### The pressure at which GeO2 (P6_222) reaches a given lattice parameter c

To find the pressure at which GeO2 (P6_222) has a lattice parameter c of 5.9353 Å (within 0.0080 Å), calculations were run with LDA using GPAW 26.7.0. The data set contains runs for 0, 3, 6 and 9 GPa, and for no other settings.

The search starts at 0 GPa, where the result is 5.9100 Å. The first run used a setting at one end of the available range, and its value came out too low. Only settings on one side of it remain, so the next run uses 3 GPa. It gives 5.9312 Å. That lies close enough to the target of 5.9353 Å, so no further runs are needed.